**Work function of GePb2C (R3m) as a function of thickness of a film with (11-20) faces**

Target: a work function of 4.068 eV for GePb2C (R3m), within 0.008 eV. Setting varied: thickness of a film with (11-20) faces. Method: LDA in SIESTA 5.4.2. Structure relaxation was done with PBEsol prior to the calculations listed here. Values are available at 4.9, 6.6, 8.2 and 9.9 Å. Other settings have no entries.

First run: at 6.6 Å, 4.207 eV. The result is above the target. A second run at 8.2 Å shows the direction. It gives 4.100 eV. Moving further in the same direction, we run at 9.9 Å. This gives 4.067 eV. This is close enough to 4.068 eV. The search is complete.